Finding a wanted mean nearest-neighbour distance among crystals of four elements

I sought, among 15 crystals of four elements, a crystal with a mean nearest-neighbour distance of 2.3313 Å within 0.0300 Å. The mean nearest-neighbour distance was computed with PET-OMat-S in UPET 0.3.1, one candidate at a time. The candidates and their known mean atomic masses are as follows.

```
candidate   structure  mean atomic mass (u)
Y2ZnP2Br2         R3m                 66.42
WMoSi3Ge         Amm2                 72.78
Ti3Mo3C2N4      P-3m1                 42.63
LaYAl2O6        I-42m                 37.78
MnCdPI           P3m1                 81.31
TiTaNbN3         P3m1                 60.62
LaCuSO         P4/nmm                 62.63
ScSbTe2Se        Imm2                100.18
ZrSnPb2O6        P4mm                 72.03
Sr2MgOsO6       Fm-3m                 48.58
Mn2NiPtSb2      P-62m                101.19
ScTaMnCo         P4mm                 84.94
Sc2Nb2AgAu         P1                 96.76
In2Au2SnSb        R3m                144.01
Al2In2As3N       P3m1                 65.30
```

Among crystals of four elements, a higher mean atomic mass has mostly gone together with a larger mean nearest-neighbour distance in earlier results, and I let this guide my choice.

1. The search starts with LaYAl2O6. Its mean nearest-neighbour distance is 2.0123 Å.
2. This is too low, so I turned to a crystal with a higher mean atomic mass: Y2ZnP2Br2, whose mean atomic mass is 66.42 u. It gives 2.5750 Å.
3. The straight line through the previous two points meets the target at a mean atomic mass near 54.02 u. I chose Sr2MgOsO6, at 48.58 u, as the nearest remaining candidate and found 2.1238 Å.
4. A linear estimate from the last two results places the target near a mean atomic mass of 56.78 u. The closest remaining candidate is TiTaNbN3 (60.62 u), which gives 2.1632 Å.
5. As the value is too low, I went on to Al2In2As3N, whose mean atomic mass of 65.30 u is higher. The calculation gives 2.3342 Å.

I stop here, since this crystal meets the target of 2.3313 Å.